You wanted to know what share of Sn replaced by Hf brings the formation energy of Sn4Se3S5 (Cm) to −0.5789 eV/atom, give or take 0.0500 eV/atom. I ran PBE+D3(BJ) calculations in VASP 6.6.1 to find out. Bear in mind that the only settings available for runs are 0, 25, 50, 75 and 100 %.

I started at 0 %, which gave −0.4632 eV/atom. The first run used a setting at one end of the range, and its result was too high. That leaves only the settings on one side, so I tried 50 % next, which gave −0.9653 eV/atom. With the target somewhere between the values at 0 % and 50 %, the obvious next step was a run at 25 %. It came out at −0.7019 eV/atom. None of the available settings gets within the tolerance. The target of −0.5789 eV/atom sits between the results for 0 % and 25 %, adjacent settings, and the better of them is 0 % with −0.4632 eV/atom. A linear interpolation suggests the target would be reached at about 12 %.

I've listed every run below in the order it was carried out.

```
share replaced (%)  formation energy (eV/atom)
0                                      −0.4632
50                                     −0.9653
25                                     −0.7019
```